**Matching a required ionisation energy within films that contain silicon**

Among 10 films that contain silicon, we look for one whose ionisation energy equals 5.000 eV within 0.200 eV. GPAW calculates the ionisation energy at the HSE06@PBE level for one candidate at a time. We relax all structures with r2SCAN before these calculations. Earlier calculations give the band gap of each candidate, as listed below.

```
candidate       crystal structure              film  band gap (eV)
HfSiC2(11-20)                P3m1             6.7 Å           1.93
Si3Ge(11-20)                  R3m   7.8 Å, H-capped           1.83
K2SiF6(110)                 Fm-3m             8.6 Å           8.88
Si3Sn(100)                   P2/m   5.7 Å, H-capped           1.98
Si3Ge2(001)                  C2/m  10.7 Å, H-capped           1.90
SrGaSiH(11-20)               P3m1             4.2 Å           1.10
SiO2(0001)                 P3_221             9.1 Å           5.73
Si2GeC5(010)                   Cm             6.0 Å           1.15
SnSiO4(110)                C222_1            10.2 Å           4.34
ZrSiGe2O8(010)               Cmmm             9.6 Å           3.84
```

For films that contain silicon, earlier results link a larger band gap to a higher ionisation energy in most cases, and the search follows this trend.

The search begins with Si3Ge2(001). Its ionisation energy comes out at 5.201 eV.

That is too high, so the next candidate has a smaller band gap: Si3Ge(11-20), at 1.83 eV. It gives 5.008 eV.

This crystal fits the target of 5.000 eV, and the search stops here.